How to search crystals of space group P3m1 that contain carbon for a target density of states near the Fermi level

Our goal is a crystal with a density of states near the Fermi level of 0.19 states/eV per atom, within 0.01 states/eV per atom, chosen from 12 crystals of space group P3m1 that contain carbon. The calculations use rev-vdW-DF2 in Quantum ESPRESSO, and we run them for one candidate at a time. Before we begin, it helps to look at the mean nearest-neighbour distance of each candidate. The values come from earlier calculations and are shown below.

| candidate | mean nearest-neighbour distance (Å) |
|---|---|
| Ge2Sn3C | 2.3762 |
| Ti2Ge2SnC | 2.3253 |
| SnC | 2.0668 |
| Si2Ge3C3 | 1.9041 |
| Zr2Ge2SnC | 2.4434 |
| Hf2Ge2SnC | 2.4216 |
| HfC | 2.0419 |
| Si4GeC3 | 1.9566 |
| Mo3Ge2Sn2C3 | 2.2353 |
| GePb5C4 | 2.3563 |
| PtSnPbC | 2.3711 |
| Si3Ge2PbC2 | 2.2422 |

Earlier calculations on crystals of space group P3m1 that contain carbon show a trend that guides our choice: crystals of this kind with a larger mean nearest-neighbour distance mostly have a higher density of states near the Fermi level. First we take Mo3Ge2Sn2C3, for which the density of states near the Fermi level is 0.53 states/eV per atom. Since the value exceeds the target, the next candidate should have a smaller mean nearest-neighbour distance. The calculation for Si2Ge3C3, whose mean nearest-neighbour distance is 1.9041 Å, gives 0.19 states/eV per atom. Because this result is within the tolerance, this crystal is the one we were looking for.